This section finds the biaxial strain in the (100) plane at which the mean nearest-neighbour distance of V2ZnO6 (C2/m) comes to 1.7701 Å, within 0.0004 Å, using calculations with SevenNet-0 in SevenNet 0.13.0. Calculations are available only at 0, +0.8, +1.6 and +2.4 %.

The search begins at 0 %, which gives 1.7647 Å.

The value found up to this point is too low. Stretching a crystal usually moves its atoms apart, so the search moves to +1.6 %, where the result is 1.7700 Å. The result is within the tolerance, and with that the search is complete after two runs.